### Tuning the volume per atom of CaMgZn4As4 (P2/m) by varying the biaxial strain in the (001) plane

For CaMgZn4As4 (P2/m), the biaxial strain in the (001) plane was varied to bring the volume per atom to 17.943 Å³, within 0.040 Å³. Each run was an LDA+U calculation in VASP. The only settings at which runs could be carried out were -3.6, -2.4, -1.2 and 0 %.

The first setting tried was -3.6 %, and the result was 17.636 Å³.
At this point the value was too low. From physics, stretching a crystal usually gives it more volume. Following this, -1.2 % was run next and gave 18.222 Å³.
A straight line through the last two runs reached the target at about -2.3 %. The nearest available setting was -2.4 %, which gave 17.930 Å³.
This met the target of 17.943 Å³ within the tolerance, so the search was complete.